At which biaxial strain in the (110) plane does the density of Hf3Ge2 (P4/mbm) come to 12.50 g/cm³, within 0.02 g/cm³? Calculations with PBEsol, run in the unnamed plane-wave code, are used to settle this. Calculations are limited to a fixed set of settings, namely -3, -2, -1 and 0 %.

Starting at 0 %, the workflow obtains 12.34 g/cm³.

It is known that stretching a crystal usually lowers its density. With the value so far too low, the workflow continues on the side this indicates and calculates -1 %, which yields 12.50 g/cm³.

The result is within the tolerance, so the workflow accepts it and stops the search.